## Effect of biaxial strain in the (100) plane on the strain normal to the plane of Zr2TeN (Pmm2), with a target value in view

I search for the biaxial strain in the (100) plane that brings the strain normal to the plane of Zr2TeN (Pmm2) to -1.64 % ± 0.20 %, calculating with PET-OMAD-S in UPET. I can run calculations only at the following settings: -3, -1.5, +1.5 and +3 %.

Run one, at -3 %: 1.75 %.

Result so far: too high. It is known that a crystal that is stretched in a plane usually gets thinner across it, which points to +1.5 %. That run gives -1.60 %. This run, at +1.5 % with -1.60 %, meets the target. I stop here after two runs.